### Searching crystals of space group P-42m that contain nitrogen for a wanted elastic constant C13

To find which of 8 crystals of space group P-42m that contain nitrogen has an elastic constant C13 of 141.98 GPa within 0.50 GPa, we run PET-MAD-S 1.6 calculations in UPET, one candidate at a time.

From earlier calculations, we have the following values of formation energy for the candidates.

```
candidate,formation energy (eV/atom)
ScAl2GaN4,-1.3834
YAl2GaN4,-1.2325
YAlGa2N4,-1.0083
In4As2PN,-0.1974
YGa6InN8,-0.6370
ScGa6InN8,-0.7050
ScAl5Ga2N8,-1.3940
ScAlGa2N4,-1.1529
```

Earlier work on crystals of space group P-42m that contain nitrogen suggests a helpful rule for them: where the formation energy is higher, the elastic constant C13 is mostly lower. This guides the choice. First up is ScAl2GaN4, which gives 147.08 GPa. Since the result is above the target, the next candidate should have a higher formation energy. We pick YAl2GaN4 (-1.2325 eV/atom), which gives 141.65 GPa. This crystal fits the target of 141.98 GPa, which ends the search.